## Setting the density of WMoSe4 (P-3m1) by adjusting the strain along [11-20] under uniaxial stress

The aim is to find the strain along [11-20] under uniaxial stress at which the density of WMoSe4 (P-3m1) equals 8.20 g/cm³ to within 0.01 g/cm³. I use PBE+D3(BJ) calculations carried out with VASP 6.6.1. The settings available to me were -1.2, 0, +1.2 and +2.4 %, and I have no results in between.

At 0 %, the first calculation yields 8.32 g/cm³. At this point my result was too high. It is known that stretching a crystal usually lowers its density, so the next setting I chose was +2.4 %, and it yielded 8.20 g/cm³. The result agrees with 8.20 g/cm³ within the tolerance, which concluded the search. In total I made two runs.